The question is which of 8 crystals of space group P-62m reaches a maximum atomic orbital moment of 0.081 μB to within 0.001 μB. Candidates are calculated one after another with PBEsol+SOC in VASP 6.6.1. Structural relaxation preceded these calculations and was done with PBEsol.

The maximum atomic spin moment of each candidate is known from earlier calculations and is listed below.

```
candidate  max. spin moment of an atom (μB)
TiCoGe                                0.124
Fe6Ge2B                               2.251
FeCo5                                 2.358
FeNiAs                                1.524
Fe6Ge2C                               2.167
FeNiSb                                2.144
AlFe6Ge2                              2.128
GaFe6Ge2                              2.168
```

Among crystals of space group P-62m, earlier calculations indicate that a larger maximum atomic spin moment usually goes with a larger maximum atomic orbital moment, and the search is guided accordingly.

Candidate 1: TiCoGe. Result: 0.005 μB. Below target. Next: Fe6Ge2B, larger maximum atomic spin moment (2.251 μB). Result: 0.055 μB. The result falls short of the target. The next candidate therefore has a larger maximum atomic spin moment: FeCo5 (2.358 μB), which gives 0.081 μB. This crystal is therefore the one sought, and no further candidates are examined.